# Cs2Pt3S4 (Fmmm): choice of share of Pt replaced by Pd for a target longitudinal speed of sound

PET-MAD-S 1.6 calculations in UPET 0.3.1 are used to find the share of Pt replaced by Pd that gives Cs2Pt3S4 (Fmmm) a longitudinal speed of sound of 2.885 km/s. A result within 0.020 km/s counts as a match. Runs are available only at 0, 33.3, 66.7 and 100 %.

The search starts at 66.7 %. The result there is 2.683 km/s. The result is too low. With only one point, the direction is unknown. A second run at 100 % gives 2.877 km/s. The search ends here, after two runs. The result is within the tolerance.